Calculations with PBEsol in SIESTA 5.4.2 are used to find the strain along [001] under uniaxial stress at which the density of TaFePb2O6 (Pmm2) comes to 9.802 g/cm³, within 0.010 g/cm³. For this question the available settings are -1, 0, +1 and +2 %. No other values can be computed.

The result of the first run, at +2 %, is 9.771 g/cm³. Here the value is too low, and stretching a crystal usually lowers its density. This points to 0 % as the next setting, which yields 9.876 g/cm³. A straight line through the last two runs reaches the target at about +1.4 %. The nearest available setting is +1 %, which gives 9.823 g/cm³. Between +1 % and +2 %, two neighbouring settings, the result passes the target of 9.802 g/cm³, yet neither run lands within the tolerance. The best available setting is +1 %, which gives 9.823 g/cm³. Joining the two results with a straight line suggests about +1.4 %.